This section concerns the share of Te replaced by Se needed for the maximum zone-centre vibration frequency of BeCu2GeTe4 (I-4) to reach 451.18 cm⁻¹, within a tolerance of 2.00 cm⁻¹. I ran r2SCAN calculations in the unnamed code at successive settings. Calculations can be carried out only at the following settings: 0, 25, 50, 75 and 100 %.

I started the search at 0 %, which gave 435.11 cm⁻¹. My first run, at an end of the range of settings, fell short of the target. With every remaining setting on one side of it, I continued with 25 % and obtained 450.40 cm⁻¹. With this value inside the tolerance, I stopped the search after two runs in total.